Which of 8 films that contain oxygen has an ionisation energy of 8.4 eV, within 0.1 eV? The ionisation energy is determined for one candidate at a time with VASP using r2SCAN. All crystals were first relaxed at the PBE level, and these structures were then used throughout. Previous calculations have established the band gap for each candidate, and the table that follows gathers these results.

| candidate | crystal structure | film | band gap (eV) |
|---|---|---|---|
| SnCO4(100) | I-4 | 9.7 Å | 2.5 |
| SnSiO4(100) | P-42_1m | 9.1 Å | 2.4 |
| GeSnO4(001) | P2/c | 10.1 Å | 1.2 |
| Mg5CdO6(100) | C2/m | 13.9 Å | 1.6 |
| ZrTiO4(010) | P2_12_12 | 7.7 Å | 3.0 |
| KAlMo2O8(10-10) | P-3m1 | 9.7 Å | 0.7 |
| YTaO4(010) | P2/c | 5.5 Å | 5.2 |
| MgGeO3(001) | C2/c | 10.3 Å | 2.6 |

Earlier results for films that contain oxygen show that those with a larger band gap mostly have a higher ionisation energy, and this trend guided the choice of candidates. Beginning with KAlMo2O8(10-10), one obtains an ionisation energy of 6.5 eV. As the result falls short of the target, the search turns to a crystal with a larger band gap, namely SnCO4(100) (2.5 eV), and obtains 8.8 eV. Drawing a straight line through the two most recent results places the target at a band gap of roughly 2.2 eV, which leads to SnSiO4(100) (2.4 eV) and a result of 7.8 eV. Taken together, the results obtained so far and the rule that guided the search place the desired crystal at a band gap between 2.4 eV and 2.5 eV, yet none of the untried candidates falls within that window. The closest value came from SnCO4(100), at 8.8 eV.